The biaxial strain in the (0001) plane is sought at which the minimum direct gap of ZnHgS2 (P3m1) comes to 0.303 eV, within 0.005 eV. The minimum direct gap is calculated with PBE+U in Quantum ESPRESSO. The admissible settings are -3.6, -2.4, -1.2 and 0 %, and no others.

First run, at 0 %: 0.356 eV.

Since the first run already sat at an end of the range and came out too high, every remaining candidate lies on one side of it. Next: -2.4 %. Result: 0.300 eV.

That meets the target of 0.303 eV within the tolerance, so no further run is needed.